The question addressed by these PBE calculations in Quantum ESPRESSO 7.5 is at which biaxial strain in the (001) plane the Fermi velocity of Fe (bcc) equals 3.91 ×10⁵ m/s, within a tolerance of 0.02 ×10⁵ m/s. Runs can be performed at 0, +1, +2 and +3 %, and at no settings in between.

Starting from +1 %, the first result is 3.81 ×10⁵ m/s. The first value lies below the target, but with only one point the direction is unclear. A second run at +2 % gives 3.68 ×10⁵ m/s. From the last two runs, a linear estimate puts the target at about +0.2 %. The closest setting available is 0 %, and there the result is 3.90 ×10⁵ m/s. This is within the tolerance of the target, so the search ends here.